The question here is at which strain along [001] under uniaxial stress the density of TiTa2W2 (Cm) reaches 15.24 g/cm³, within 0.01 g/cm³. We'll answer it with PET-OMat-S calculations in UPET 0.3.1. The runs are limited to -3.6, -2.4, -1.2 and 0 %, with nothing in between.

Starting at 0 %, we get 15.16 g/cm³. We know that stretching a crystal usually lowers its density. With the current value too low, the sensible next step is -1.2 %, and that gives 15.20 g/cm³. From a straight line through the last two runs, the target should be around -2.4 %. We run at -2.4 %, the nearest available setting, and get 15.24 g/cm³. This is close enough to 15.24 g/cm³, within the tolerance, so the search is done after three runs.